### Matching a target electron affinity across films with (11-20) faces that contain sulfur

Which of 10 films with (11-20) faces that contain sulfur reaches an electron affinity of 3.96 eV, within 0.05 eV? We answer this with SCAN in VASP, calculating one candidate at a time. All structures use geometries that PBE relaxed beforehand.

The table below shows the band gap of each candidate, as found in earlier calculations.

```
candidate         crystal structure    film  band gap (eV)
Pb2SeS(11-20)                  R-3m  10.8 Å          0.260
MgZnSeS(11-20)                 P3m1  10.1 Å          2.916
LaCuSO(11-20)                 P-6m2   8.0 Å          2.027
Cd5Te4S(11-20)                  R3m   6.9 Å          1.701
PbSnS2(11-20)                  R-3m   8.4 Å          1.313
MgCdSeS(11-20)                 P3m1   8.4 Å          2.526
Mg2SeS(11-20)                  P3m1  10.3 Å          3.507
GeSnTeS(11-20)                  R3m   8.3 Å          1.005
Ge4SnTe4S(11-20)                R3m   8.4 Å          0.813
CdS(11-20)                 wurtzite  10.5 Å          2.074
```

In earlier results, films with (11-20) faces that contain sulfur whose band gap is larger mostly show an electron affinity that is smaller. The choice of candidates relies on this.

For MgZnSeS(11-20), the first candidate, the calculation yields 3.37 eV. Since the value is too low, we move to a smaller band gap and calculate LaCuSO(11-20) (2.027 eV), which yields 1.41 eV. The rule of thumb fails for LaCuSO(11-20), whose result moves away from the target. Other factors besides the band gap matter. To raise the value, the next candidate is Pb2SeS(11-20), with a smaller band gap of 0.260 eV. It gives 4.38 eV. A linear estimate through the last two results gives a band gap of about 0.510 eV for the target. Ge4SnTe4S(11-20), at 0.813 eV, comes closest among those left and yields 4.10 eV. A straight line through the last two results puts the target at a band gap of about 1.089 eV. Among the remaining candidates, GeSnTeS(11-20) comes nearest (1.005 eV), and it gives 3.98 eV. That matches the target of 3.96 eV within the tolerance, and the search ends after five runs.